## What thickness of a film with (001) faces brings the surface energy of HfO2 (P2_1/c) to a target value

Here the goal is a surface energy of 1.326 J/m² for HfO2 (P2_1/c), within 0.007 J/m², and the setting to vary is thickness of a film with (001) faces. All runs use SevenNet-l3i5 in SevenNet. Keep in mind that calculations could only be done for 5.3, 7.9, 10.6 and 13.2 Å.

Starting at 5.3 Å, the result is 1.096 J/m².

With the first run at the end of the range already too low, the search could only move one way. Running 7.9 Å gave 1.223 J/m².

Right direction, not far enough. Going further to 13.2 Å gives 1.342 J/m².

The target lies between the results at 7.9 Å and 13.2 Å, so the next run is at 10.6 Å, in between. It gives 1.324 J/m².

That matches 1.326 J/m² within tolerance, so the search is done.